**Finding the share of Ga replaced by Sc that gives ZnGa2O4 (spinel) a chosen Poisson's ratio**

Using the unnamed code with r2SCAN+D3(BJ), we search for the share of Ga replaced by Sc at which the Poisson's ratio of ZnGa2O4 (spinel) equals 0.3123 within 0.0008. The runs are restricted to 25, 50, 75 and 100 %, and no other settings can be used.

A first run at 75 % yields 0.3046. The value is too low. A second run, at 25 %, is needed to see which direction helps, and it gives 0.3121. This result is close enough to the target, so no further runs are needed.